## Which of the crystals of space group Cm has the wanted minimum direct gap

Which of 15 crystals of space group Cm has a minimum direct gap of 1.58 eV, within 0.10 eV? The minimum direct gap is calculated with HSE06@PBE in GPAW 26.7.0, one candidate at a time. Relaxation of the structures had been done with PBE+D3(BJ) in advance.

The mean atomic mass of each candidate is already known and is listed below.

| candidate | mean atomic mass (u) |
|---|---|
| Ga4Te2SeS | 80.6 |
| Ga7InSe4S4 | 65.4 |
| BiPN2Cl4 | 51.2 |
| GeSn2Se4S2 | 76.7 |
| Ga5InSe4S2 | 70.3 |
| SbPN2Cl4 | 40.3 |
| AsPN2Cl4 | 34.5 |
| ZrHf2Se4S2 | 92.0 |
| WMo2Se3S3 | 78.8 |
| WMoTe4 | 131.7 |
| Bi3SbTe6 | 151.4 |
| Bi2Sb2Te5Se | 137.8 |
| Hf2SeS3 | 88.7 |
| Hf4Se5S3 | 100.4 |
| GeSnSe3S | 76.7 |

For crystals of space group Cm, earlier results indicate that the minimum direct gap is mostly smaller where the mean atomic mass is higher, which informs the choice of candidate.

Starting with AsPN2Cl4, the minimum direct gap comes out as 4.44 eV.

Too high. Next comes WMoTe4, whose mean atomic mass is higher at 131.7 u, and it gives 1.39 eV.

Since the result is too low, Hf4Se5S3 is chosen for its lower mean atomic mass (100.4 u). It gives 1.16 eV.

Contrary to the rule of thumb, the value for Hf4Se5S3 is further from the target, so more than mean atomic mass matters. The search proceeds. Hf2SeS3 follows, as its mean atomic mass of 88.7 u is lower and the last result was too low. The result is 0.85 eV.

The result for Hf2SeS3 moved away from the target, against the rule of thumb, so mean atomic mass is not all that counts. The search goes on. Ga7InSe4S4 follows, as its mean atomic mass of 65.4 u is lower and the last result was too low. The result is 1.84 eV.

A straight line through the last two results puts the target at a mean atomic mass of about 71.5 u. Of those left, Ga5InSe4S2 comes nearest (70.3 u), and it gives 1.61 eV.

That value lies within the tolerance, and the search among crystals ends here after six runs.